The target is a minimum direct gap of 2.926 eV ± 0.007 eV for ZnSe (zinc blende). The required pressure is found from mBJ runs in VASP 6.6.1. The underlying crystal structures were obtained by relaxation with PBEsol. Calculations are available only at 0, 1, 2 and 3 GPa.

The first run, at 0 GPa, gives 2.869 eV.

The first run, at an extreme setting, gave a value too low, so only settings on one side remain. 1 GPa is next and gives 2.922 eV. The result lies within tolerance, so the search stops after two runs.